Using PET-OMat-S+D3(BJ) in UPET, we look for the share of Ge replaced by Si that brings the Debye temperature of Ge3N4 (I-43d) to 1053.2 K, within 20.0 K. The set of allowed settings is limited to 0, 16.7, 50, 83.3 and 100 %.

As a starting point, we take 50 %. The result is 786.8 K. We are below the target, but one run cannot tell us the direction. A second run at 100 % gives 1063.6 K. Since this is close enough to 1053.2 K, the search is complete.